### Which of the crystals that contain tin has the wanted maximum zone-centre phonon frequency without LO shift

The task is to find, among 13 crystals that contain tin, a crystal with a maximum zone-centre phonon frequency without LO shift of 801 cm⁻¹, give or take 20 cm⁻¹. We compute the candidates one by one with PBE in the unnamed plane-wave code. For each candidate, the mean nearest-neighbour distance is known from earlier calculations:

| candidate | structure | mean nearest-neighbour distance (Å) |
|---|---|---|
| Mg2HfSnO6 | R3 | 2.0539 |
| HfAl2SnO6 | P4/mmm | 1.9962 |
| Nb2SnC | P6_3/mmc | 2.4032 |
| ZnNiSn2 | P-3m1 | 2.5998 |
| Si2GeSnC2 | P3m1 | 2.0033 |
| NaSnP | P6_3mc | 2.7421 |
| HfZn2SnO6 | R3 | 2.0052 |
| Ba2SrSn3O9 | P4/mmm | 2.2409 |
| NbSn3S8 | R-3m | 2.5461 |
| Si3Ge2SnN8 | Pm | 1.7869 |
| ZrPdSn | half-Heusler | 2.7673 |
| Al2SnPbO6 | P4/mmm | 2.0213 |
| ZrHfSn2O8 | Pmmm | 2.0991 |

Earlier results show a trend for crystals that contain tin. A larger mean nearest-neighbour distance usually comes with a lower maximum zone-centre phonon frequency without LO shift. We choose candidates with this in mind. We calculate Nb2SnC first and get 625 cm⁻¹. The value is below the target. We move to a smaller mean nearest-neighbour distance and try Ba2SrSn3O9 (2.2409 Å), which gives 721 cm⁻¹. Fitting a straight line to the last two results points to about 2.1056 Å in mean nearest-neighbour distance. Among those left, ZrHfSn2O8 is nearest with 2.0991 Å. Its result is 751 cm⁻¹. The linear estimate is a mean nearest-neighbour distance of about 1.8628 Å. The closest remaining candidate is Si3Ge2SnN8, at 1.7869 Å, which gives 1011 cm⁻¹. A straight line through the last two results puts the target at a mean nearest-neighbour distance of about 2.0391 Å. Of the remaining crystals, Mg2HfSnO6 comes nearest (2.0539 Å). It gives 694 cm⁻¹. From the last two results, a straight line gives about 1.9638 Å for the mean nearest-neighbour distance. We take HfAl2SnO6 (1.9962 Å) and get 810 cm⁻¹. The result meets the target of 801 cm⁻¹, so this is our crystal.